The aim here is a volume per atom of 12.014 Å³ for Mn2Ni5Pt (Cmmm), to within 0.005 Å³, by adjusting the strain along [100] under uniaxial stress. Each trial is a calculation with PET-OMat-S in UPET. It helps to keep in mind that the calculations cover just -1, 0, +1 and +2 %, and nothing beyond these settings.

The first run, at -1 %, gives 11.914 Å³.

It is known that stretching a crystal usually gives it more volume. Because the result obtained so far is too low, the next run uses +1 %, and it yields 11.979 Å³.

Drawing a straight line through the two most recent results points to about +2.1 %. We take the closest setting, +2 %, and get 12.016 Å³.

With this, the target of 12.014 Å³ is met within the tolerance, and no further runs are needed.

Taken together, the runs described above look like this, listed in the order they were performed.

| strain (%) | volume per atom (Å³) |
|---|---|
| -1 | 11.914 |
| 1 | 11.979 |
| 2 | 12.016 |